Controlling the mean nearest-neighbour distance of BeTe (zinc blende) by shear strain between [110] and [001]

At what shear strain between [110] and [001] does the mean nearest-neighbour distance of BeTe (zinc blende) reach 2.468 Å within 0.002 Å? Runs with MACE-MPA-0 in MACE settle this. Calculations are available only at 0, +2.25, +4.5 and +6.75 %, so the answer must be chosen from these settings.

The search begins at +4.5 % with a value of 2.443 Å.

This is too low, and one run does not show which way to go, so a second run follows at +6.75 %. It gives 2.431 Å.

The last two points, joined by a straight line, meet the target at roughly -0.2 %. The closest available setting is 0 %, with a result of 2.469 Å.

The target is reached at 0 %, where the value is 2.469 Å. In all, three runs were needed.